Progress on finding a wanted minimum direct gap among crystals with the rock-salt structure

This report follows a search among 11 crystals with the rock-salt structure. The target is a minimum direct gap of 3.587 eV within 0.100 eV, and we calculate each candidate with PBEsol in FLEUR. A relaxation with r2SCAN provides the crystal structures for these calculations.

The following table gives the known mean atomic mass for each candidate.

```
candidate  mean atomic mass (u)
MgSe                      51.64
SrO                       51.81
NaI                       74.95
RbI                      106.18
LiCl                      21.20
NaH                       12.00
NaF                       20.99
NaCl                      29.22
RbF                       52.23
KI                        83.00
BeO                       12.51
```

For crystals with the rock-salt structure, earlier results show that the minimum direct gap mostly falls as the mean atomic mass rises, with a higher mean atomic mass giving a smaller minimum direct gap. This steers the search. We start with LiCl, which gives 6.256 eV. The result is too high, so we move to a crystal with a higher mean atomic mass: NaI, with 74.95 u. It gives 3.540 eV. The result identifies this crystal as the one sought, which completes the search.